Out of 14 crystals that contain tin, we want the one with a density of states near the Fermi level of 0.75 states/eV per atom within 0.03 states/eV per atom. The density of states near the Fermi level comes from PBE calculations in GPAW 26.7.0, done candidate by candidate.

The following table collects the volume per atom of the candidates from earlier calculations.

```json
[
  {"candidate": "Fe4Si3Sn (R3)", "volume per atom (Å³)": 12.58},
  {"candidate": "V6GeSn (Pm-3)", "volume per atom (Å³)": 14.46},
  {"candidate": "AlMo6Sn (Pm-3)", "volume per atom (Å³)": 16.05},
  {"candidate": "RuSnPb2O6 (I4/m)", "volume per atom (Å³)": 13.31},
  {"candidate": "Fe3Sn (Fm-3m)", "volume per atom (Å³)": 13.67},
  {"candidate": "SiSn2C (P3m1)", "volume per atom (Å³)": 21.86},
  {"candidate": "In5PdSn2 (Pmm2)", "volume per atom (Å³)": 25.06},
  {"candidate": "CuAuSnSb (P3m1)", "volume per atom (Å³)": 21.84},
  {"candidate": "AuPtSn8 (C222)", "volume per atom (Å³)": 25.46},
  {"candidate": "CoAgSn2 (Pmn2_1)", "volume per atom (Å³)": 20.00},
  {"candidate": "CoCuSn2 (P-6m2)", "volume per atom (Å³)": 18.13},
  {"candidate": "Cu3AuSn4 (P-3m1)", "volume per atom (Å³)": 20.37},
  {"candidate": "GeSn2C (P-4m2)", "volume per atom (Å³)": 22.49},
  {"candidate": "CuSnP2 (I-42d)", "volume per atom (Å³)": 21.71}
]
```

To pick candidates we lean on earlier results for crystals that contain tin: those with a larger volume per atom mostly have a lower density of states near the Fermi level.

First up is CuAuSnSb, with a result of 0.43 states/eV per atom. The result is below the target. We move to a smaller volume per atom and pick CoCuSn2 (18.13 Å³), which gives 0.77 states/eV per atom. That is within the tolerance, so this is the crystal we were looking for.